The aim is the pressure at which TaAlRu2 (Heusler) has a density of 11.99 g/cm³, to within 0.03 g/cm³. Calculations use PET-OMat-S in UPET 0.3.1. Only the settings 0, 5, 10 and 15 GPa are available for calculation, and no values in between can be run.

The first run, at 0 GPa, gives 11.52 g/cm³. It is known that pressure raises the density. Because the current value is too low, the next run used 5 GPa and obtained 11.76 g/cm³.

Drawing a straight line through the last two results puts the target near 9.8 GPa. The run at 10 GPa, the nearest setting, gives 11.98 g/cm³. This is within the tolerance. The search is complete after three runs.